Solution: picking one of the crystals that contain lanthanum with a set maximum zone-centre phonon frequency without LO shift

Question: which of the 10 crystals that contain lanthanum reaches a maximum zone-centre phonon frequency without LO shift of 363 cm⁻¹, within 20 cm⁻¹? It is answered by calculating one candidate at a time with PET-OMat-S in UPET 0.3.1.

For each candidate, earlier calculations provide the volume per atom:

| candidate | structure | volume per atom (Å³) |
|---|---|---|
| La2ScInO6 | P4/mmm | 14.037 |
| KLaTi2Se6 | P4/mmm | 25.471 |
| La2PtSi6 | Amm2 | 20.631 |
| La4NiS6O | P6_3mc | 21.874 |
| LaPd2As2 | P4/mmm | 20.015 |
| LaZnTlMoO6 | F-43m | 13.070 |
| LaYTi2O6 | P4/mmm | 12.114 |
| LaScO3 | P-3m1 | 13.997 |
| LaMnBiO | P4/nmm | 23.953 |
| La2CoSiO6 | P4/mmm | 11.201 |

Earlier results for crystals that contain lanthanum show that those with a larger volume per atom mostly have a lower maximum zone-centre phonon frequency without LO shift. This guides the choice of the next candidate. Starting with La2ScInO6, the result is 728 cm⁻¹. The result lies above the target, so La4NiS6O, whose volume per atom is larger at 21.874 Å³, is tried. It gives 362 cm⁻¹. Since this result meets the target within the tolerance, this crystal is the answer.